## Finding the pressure at which Sr2Ti3PbO9 (P4/mmm) reaches a given density

We seek the pressure at which Sr2Ti3PbO9 (P4/mmm) has a density of 6.267 g/cm³, to within 0.020 g/cm³. The density is calculated with PBE using VASP. Consider only 0, 4, 8 and 16 GPa, since runs at any other setting are not possible here.

The run at 0 GPa returns 6.016 g/cm³. With the value too low, the next setting is chosen on the side indicated by the fact that pressure raises the density. This is 8 GPa, and the result is 6.278 g/cm³. This lies within the tolerance, and the search ends. Interpolated between the runs, the setting for exactly 6.267 g/cm³ is about 7.66 GPa.